# Searching crystals that contain oxygen for a crystal with the maximum zone-centre phonon frequency without LO shift I need

Here 10 crystals that contain oxygen are screened for a maximum zone-centre phonon frequency without LO shift of 946.1 cm⁻¹, with a tolerance of 20.0 cm⁻¹, by calculating one candidate after the other with PBEsol in Quantum ESPRESSO.

Earlier calculations already give the mean nearest-neighbour distance for every candidate, as listed here:

```
candidate                  mean nearest-neighbour distance (Å)
BaZrO3 (cubic perovskite)                                2.266
Ge3SnO8 (Immm)                                           1.906
K2MoO4 (spinel)                                          2.039
WMoO6 (Pmm2)                                             1.818
NaO3F (P2_13)                                            1.781
SnO2 (P6_222)                                            1.938
ScVO4 (Cmcm)                                             1.767
BeO (P4_2/mnm)                                           1.618
CuO (zinc blende)                                        1.928
GaHgO2 (P6_3/mmc)                                        2.086
```

Earlier results for crystals that contain oxygen show that those with a larger mean nearest-neighbour distance mostly have a lower maximum zone-centre phonon frequency without LO shift, which helps guide the choice of the next candidate.

The first candidate is K2MoO4, and its maximum zone-centre phonon frequency without LO shift comes out at 892.1 cm⁻¹.

The value falls short, so the next choice is SnO2, whose mean nearest-neighbour distance of 1.938 Å is smaller. Its result is 884.8 cm⁻¹.

This is a step away from the target for SnO2, which the rule of thumb did not predict, so the mean nearest-neighbour distance is not the whole story. The search continues with the remaining candidates. Being too low, this calls for a candidate with a mean nearest-neighbour distance that is smaller. Ge3SnO8, at 1.906 Å, gives 820.2 cm⁻¹.

The result for Ge3SnO8 moved away from the target, against the rule of thumb, so the mean nearest-neighbour distance is evidently not all that matters. The search continues regardless. As the result lies below the target, the search continues with WMoO6, where the mean nearest-neighbour distance is smaller at 1.818 Å, and obtains 964.2 cm⁻¹.

That matches the target of 946.1 cm⁻¹, and the search ends after four runs.